**Finding the strain along [0001] under uniaxial stress that gives WMoS4 (P-6m2) a set volume per atom**

The strain along [0001] under uniaxial stress is sought at which the volume per atom of WMoS4 (P-6m2) comes to 17.972 Å³ (tolerance 0.010 Å³). Method: r2SCAN+D3(BJ) in GPAW. The available settings are 0, +0.5, +1 and +1.5 %, and no others.

At 0 %: 17.893 Å³. Stretching a crystal usually gives it more volume. With the value too low, the search moves to +0.5 %, which gives 17.977 Å³. This matches 17.972 Å³ within the tolerance. The search ends after two runs. Interpolated, the value 17.972 Å³ itself lies at about +0.470 %.